The task is to find, among 12 crystals that contain magnesium, a crystal with a minimum direct gap of 2.56 eV. The tolerance is 0.20 eV. The calculations use LDA in Quantum ESPRESSO 7.5, one candidate at a time. All structures had already been relaxed with PBEsol. This is a different method from the one used for the values. For every candidate, the mean atomic mass is known beforehand. The following table gives it.

```
candidate                  mean atomic mass (u)
Mg2SeS (Cm)                               39.91
Mg4ZrSnO8 (P2/m)                          31.08
MgSiO3 (C2/c)                             20.08
SrMgSe2 (R-3m)                            67.47
MgZnSe2 (P3m1)                            61.91
CsMgF3 (cubic perovskite)                 42.84
MgCdSn2O6 (R3)                            47.01
MgGeO3 (R-3)                              28.99
SrMgF4 (P4/mmm)                           31.32
MgGeO3 (Pnma)                             28.99
Mg2SiO4 (spinel)                          20.10
Mg6As3P (R-3m)                            40.16
```

Earlier results for crystals that contain magnesium help here. In them, mean atomic mass and minimum direct gap mostly move in opposite directions. The choice of candidate follows from this. The search begins with Mg4ZrSnO8, which gives 3.48 eV. This is above the target. A higher mean atomic mass should help. Mg2SeS has a mean atomic mass of 39.91 u, and its result is 2.63 eV. The value meets the target of 2.56 eV. The search ends with this crystal.